## Finding the biaxial strain in the (001) plane at which GeSnO4 (Cmmm) reaches a target density

The density of GeSnO4 (Cmmm) depends on the biaxial strain in the (001) plane. Using PET-MAD-S 1.6 in UPET 0.3.1, we search for the setting that brings it to 6.57 g/cm³, within 0.01 g/cm³. Each run must use one of the following settings: -0.5, 0, +0.5 and +1 %.

At +1 %, the calculation yields 6.53 g/cm³. The value obtained so far is too low. Since stretching a crystal usually lowers its density, the next run uses +0.5 %, which gives 6.57 g/cm³. This agrees with the target of 6.57 g/cm³ within the tolerance, which concludes the search after two runs.